Among 10 point defects in crystals that contain silicon, the search looks for a defect formation energy of −2.5 eV, within 0.3 eV. Each candidate receives its own calculation with PBEsol in the unnamed plane-wave code. The table below lists the maximum shift of a host atom for each candidate, taken from earlier calculations.

<table>
<tr><th>candidate</th><th>crystal structure</th><th>defect</th><th>max. shift of a host atom (Å)</th></tr>
<tr><td>VSiC2</td><td>P3m1</td><td>V interstitial, cell of 49 atoms</td><td>1.34</td></tr>
<tr><td>WMoSi2Ge2</td><td>Amm2</td><td>Mo vacancy, cell of 35 atoms</td><td>0.19</td></tr>
<tr><td>SiGeO4</td><td>I4_1md</td><td>Si-on-Ge antisite, cell of 48 atoms</td><td>0.08</td></tr>
<tr><td>Si2Ge3C</td><td>P3m1</td><td>Si-on-Ge antisite (next to 1 C), cell of 54 atoms</td><td>0.06</td></tr>
<tr><td>ThOsSi3</td><td>I4mm</td><td>Th-on-Os antisite, cell of 25 atoms</td><td>1.46</td></tr>
<tr><td>Ti3NbSi3Ge</td><td>Pm</td><td>Si vacancy (site 2 of 3), cell of 31 atoms</td><td>0.11</td></tr>
<tr><td>Si3Ge3N8</td><td>Cc</td><td>N vacancy (site 6 of 8), cell of 27 atoms</td><td>0.18</td></tr>
<tr><td>ZrSi3Ge2N8</td><td>Cc</td><td>Si-on-Ge antisite (site 2 of 2), cell of 28 atoms</td><td>0.11</td></tr>
<tr><td>SiGe2Sn</td><td>P3m1</td><td>Si-on-Ge antisite (site 4 of 4), cell of 32 atoms</td><td>0.04</td></tr>
<tr><td>Ti3PtSi4</td><td>Pm</td><td>Ti vacancy (site 2 of 3), cell of 31 atoms</td><td>0.17</td></tr>
</table>

Among point defects in crystals that contain silicon, a larger maximum shift of a host atom mostly goes with a higher defect formation energy, according to earlier results. The search uses this to choose candidates. The search starts with the Si-on-Ge antisite in SiGeO4, whose defect formation energy comes out at −3.1 eV. That is too low, so the next candidate has a larger maximum shift of a host atom: the N vacancy in Si3Ge3N8, with a maximum shift of a host atom of 0.18 Å. It gives 4.4 eV. Too high. A candidate with a smaller maximum shift of a host atom follows, namely the Si-on-Ge antisite in ZrSi3Ge2N8 at 0.11 Å, and yields −2.5 eV. With this match, the search concludes after three runs.